Which biaxial strain in the (001) plane gives SnSiO4 (Cmmm) the minimum direct gap I want

At which biaxial strain in the (001) plane does the minimum direct gap of SnSiO4 (Cmmm) reach 3.565 eV, within 0.020 eV? I answered this with HSE06@PBE calculations in GPAW. Before these calculations, the structures had been relaxed with PBEsol. Runs are possible at 0, +1, +2 and +3 % and at no other settings.

Starting at 0 %, I get 4.037 eV. Since the starting setting was already an extreme one and the result was too high, I could only move in one direction. The next run, with +1 %, gives 3.866 eV. By a straight line through the two latest results the target lies at about +2.8 %. At +3 %, the closest available, I get 3.559 eV. That is close enough to 3.565 eV, so I ended the search here.